The aim was to find the biaxial strain in the (001) plane at which the density of GaN (zinc blende) reached 5.87 g/cm³, within 0.01 g/cm³. This was done with Stillinger-Weber calculations in LAMMPS 22 Jul 2025. Runs were possible at 0, +1, +2 and +3 % and at no intermediate or further settings.

The first run, at 0 %, gave 6.05 g/cm³.

The value so far was too high. Since stretching a crystal usually lowers its density, the next run used +2 %, which gave 5.93 g/cm³.

A straight line through the last two runs reached the target at about +3.0 %. The nearest available setting was +3 %, which gave 5.87 g/cm³.

This met the target within the tolerance, which concluded the search.

The table below collects every run from this section, in the order in which they were performed.

```
strain (%)	density (g/cm³)
0	6.05
2	5.93
3	5.87
```